I want the bulk modulus of LiCu2Si (Heusler) to come to 177.62 GPa, within 5.00 GPa, and I search for the pressure that achieves this with PET-OMAD-S calculations in UPET 0.3.1. For this exercise, runs are possible at 0, 5, 10, 15 and 20 GPa only.

Starting at 0 GPa, I obtain 108.32 GPa. My first run already used a setting at one end of the range, and its value came out too low. That leaves only settings on one side, so I try 10 GPa next. It gives 152.76 GPa. I fit a straight line to the last two runs and read off about 15.6 GPa. The run at 15 GPa, the nearest available setting, gives 175.50 GPa. Close enough: the search finishes here, after three runs in total.

Here are all of these runs in one table, in the order I carried them out.

| pressure (GPa) | bulk modulus (GPa) |
|---|---|
| 0 | 108.32 |
| 10 | 152.76 |
| 15 | 175.50 |